Aim: a crystal among 9 crystals of space group C2 with a mean nearest-neighbour distance of 2.25 Å, within 0.03 Å. Method: r2SCAN in the unnamed plane-wave code, one candidate at a time.

Known beforehand is the mean atomic mass of each candidate, as listed here:

\begin{tabular}{lr}
\hline
candidate & mean atomic mass (u) \\
\hline
Li2In4Bi2SeS3 & 88.9 \\
Nb6SiC2O3 & 54.8 \\
Ga2Cu2Se3S & 66.9 \\
Al2Au2SeS3 & 77.9 \\
Si2GeCO8 & 22.4 \\
Al4GaInAs2P4 & 47.2 \\
TiSi2GeO8 & 25.4 \\
Na2Al2SeS3 & 34.4 \\
SiGeSn2O8 & 38.8 \\
\hline
\end{tabular}

For crystals of space group C2, earlier results show the mean atomic mass and the mean nearest-neighbour distance mostly rising together: a higher mean atomic mass, a larger mean nearest-neighbour distance. I choose the candidates with this in mind.

My first calculation is for Ga2Cu2Se3S. It gives 2.34 Å.

With the result above the target, I go to a lower mean atomic mass and calculate Nb6SiC2O3 (54.8 u). It gives 2.25 Å.

This crystal is the one I was looking for, so the search ends here.